At which shear strain between [110] and [001] does the minimum direct gap of Ba2HfTiO6 (P4/mmm) reach 2.532 eV, within 0.005 eV? To answer this, we ran LAK calculations in VASP. For the structures, we relied on a prior relaxation with r2SCAN. Keep in mind that results exist only at 0, +1.2, +2.4 and +3.6 %.

The first run, at 0 %, gives 2.559 eV. An extreme setting was tried first. The value there is too high. Only one direction is left open. Setting +2.4 % is run next. It yields 2.499 eV. Going by a straight line through the last two runs, the target should be at about +1.1 %. Running at the nearest setting, +1.2 %, gives 2.533 eV. It is within the tolerance, so the search is done after three runs.